# Which biaxial strain in the (010) plane gives HfO2 (Pnma) the wanted density

This section looks for the biaxial strain in the (010) plane at which the density of HfO2 (Pnma) is 11.980 g/cm³, within 0.020 g/cm³. All runs use MACE-MPA-0+D3(BJ) in MACE 0.3.16. Calculations can be carried out only at the following settings: -2, -1, 0, +1 and +2 %.

The first run, at 0 %, gives 11.732 g/cm³.
It is known that stretching a crystal usually lowers its density. With the current value too low, the search moves to -2 %, and the run returns 11.983 g/cm³.
This is within the tolerance of the target, and the search ends.